Locating the biaxial strain in the (001) plane that gives V2W3C2N3 (Pm) a chosen in-plane stress

For V2W3C2N3 (Pm), the question is which biaxial strain in the (001) plane gives an in-plane stress of 23.6 GPa, to within 3.0 GPa. It is answered with LDA calculations in VASP 6.6.1. Runs can be performed only at -3, -1.5, +1.5 and +3 %.

The search starts at -1.5 %, which gives -14.8 GPa. The value so far is too low. Since more stretching needs more tensile stress, the next setting is +1.5 %, which gives 13.4 GPa.

A linear estimate from the last two runs puts the target near +2.6 %. The closest setting available, +3 %, gives 25.6 GPa. The result is close enough to the target, and no further runs are needed.